### Biaxial strain in the (010) plane required for a target volume per atom in Al2GaInO6 (Cm)

The question is which biaxial strain in the (010) plane brings the volume per atom of Al2GaInO6 (Cm) to 10.95 Å³, within 0.02 Å³. Calculations with PBEsol in VASP answer it. The available settings are limited to -1.5, -0.75, 0, +0.75 and +1.5 %.

First run, at 0 %: 10.84 Å³. The value is too low. Since stretching a crystal usually gives it more volume, the next setting is +0.75 %, which gives 10.96 Å³. This is within tolerance. The search ends. Exactly 10.95 Å³ corresponds, by interpolation, to about +0.687 %.